To locate the thickness of a film with (100) faces giving a density of states near the Fermi level of 1.007 states/eV per atom (within 0.040 states/eV per atom) for LaFeSi (P4/nmm), a series of PBEsol calculations was run in VASP. The grid of settings comprised 4, 6.1, 8.1 and 10.1 Å only.

Starting at 4 Å, we obtained 0.448 states/eV per atom.

A value that was too low came from the first run, which used an extreme setting. The remaining settings all lay on one side, so 6.1 Å was taken next, with a result of 1.030 states/eV per atom.

This lay close enough to the target of 1.007 states/eV per atom, and the search stopped after two runs.